### Which biaxial strain in its plane gives BiTeI (single layer) the wanted maximum zone-centre phonon frequency without LO shift

Calculations with r2SCAN in GPAW serve to determine the biaxial strain in its plane at which BiTeI (single layer) reaches a maximum zone-centre phonon frequency without LO shift of 154.3 cm⁻¹, within 0.5 cm⁻¹. The accessible settings are limited to -1, 0, +1 and +2 %, and no intermediate values can be run.

The search starts at +1 %, which gives 150.7 cm⁻¹. Too low so far. With only one run the direction is unknown, so -1 % is tried next and gives 157.8 cm⁻¹. Using a straight line through the last two runs, the estimate is about 0.0 %. The nearest setting, 0 %, yields 154.3 cm⁻¹. This is within the tolerance of the target, and the search ends.